To identify, among 15 crystals of space group R-3m, a crystal with a maximum zone-centre phonon frequency without LO shift of 864.74 cm⁻¹ to within 10.00 cm⁻¹, PET-OMAD-S+D3(BJ) calculations in UPET are carried out for one candidate after another.

The table below lists the bulk modulus of each candidate, taken from calculations carried out previously.

```
candidate  bulk modulus (GPa)
Sc5Al2N7                  227
Y2ScGaN4                  188
Sc6AlN7                   223
ScAl2GaN4                 237
ZnSiN2                    265
SiGe5N8                   256
Y3Sc2N5                   182
As2Te2Se                   54
YScGa2N4                  206
YScAl2N4                  217
ScInN2                    202
ZnGeN2                    218
YInN2                     172
Hf3Ge3N8                  223
Sc3In2N5                  199
```

For crystals of space group R-3m, previous results indicate that the maximum zone-centre phonon frequency without LO shift tends to be higher when the bulk modulus is higher. This tendency informs which candidate is tried.

1. Starting with YInN2, one obtains a maximum zone-centre phonon frequency without LO shift of 565.21 cm⁻¹.
2. Being too low, the result points towards a higher bulk modulus. The choice falls on SiGe5N8 (256 GPa), which gives 869.14 cm⁻¹.

This crystal therefore meets the requirement, and the search is complete.